**Searching among crystals that contain phosphorus for a crystal with a chosen effective electron mass**

Among 11 crystals that contain phosphorus, one with an effective electron mass of 0.424 mₑ within 0.020 mₑ is sought. The calculations use LDA in VASP, one candidate at a time. From earlier calculations, minimum direct gap is already known for each candidate:

| candidate | minimum direct gap (eV) |
|---|---|
| Mg3Zn3P4 (P-43m) | 0.7 |
| GaIn2AsP2 (Imm2) | 0.5 |
| AlIn3P4 (P-43m) | 1.2 |
| IrPS (Pmn2_1) | 1.6 |
| AlGa3P4 (P-43m) | 1.5 |
| Al2GaInP4 (Pm) | 1.3 |
| YZn3As2P (P-6m2) | 0.7 |
| Ga2InP3 (I-4m2) | 1.2 |
| Sr3P2O8 (R-3m) | 5.9 |
| Al2InAsP2 (P3m1) | 1.6 |
| Al3In3As5P (P3m1) | 0.5 |

The choice of candidates draws on earlier results for crystals that contain phosphorus, in which those with a larger minimum direct gap mostly show a larger effective electron mass.

1. A first calculation on Al2GaInP4 yields 0.366 mₑ.
2. Too low. Next is IrPS, whose minimum direct gap of 1.6 eV is larger, with a result of 0.436 mₑ.

That matches 0.424 mₑ closely enough, so the search stops after two runs.